### Target maximum zone-centre phonon frequency without LO shift within crystals of space group I-4m2

Which of these 10 crystals of space group I-4m2 has a maximum zone-centre phonon frequency without LO shift of 598.4 cm⁻¹, give or take 20.0 cm⁻¹? We work through them one by one with SevenNet-0 runs in SevenNet 0.13.0.

Each candidate's bulk modulus is known from previous calculations and listed below.

```
candidate   bulk modulus (GPa)
In2BAs2P                  58.5
YTaSi2O8                 198.2
ZrVRuSi2                 179.6
Mg2Zn3O5                 122.0
HfMoCN                   259.4
Cd3Se2S                   47.1
Mg2Cu3O5                 105.2
La3Si2N3O4               177.4
CaMnIrP2                 123.2
SiGeSn2O8                183.7
```

For crystals of space group I-4m2, past results show bulk modulus and maximum zone-centre phonon frequency without LO shift mostly rising together: a higher bulk modulus, a higher maximum zone-centre phonon frequency without LO shift. That steers the search.

1. Run 1 is Cd3Se2S, and the maximum zone-centre phonon frequency without LO shift comes out as 238.7 cm⁻¹.
2. Below target. Next is Mg2Zn3O5, with a higher bulk modulus (122.0 GPa). Result: 594.2 cm⁻¹.

This one fits 598.4 cm⁻¹ within the tolerance, so the search ends here after two runs.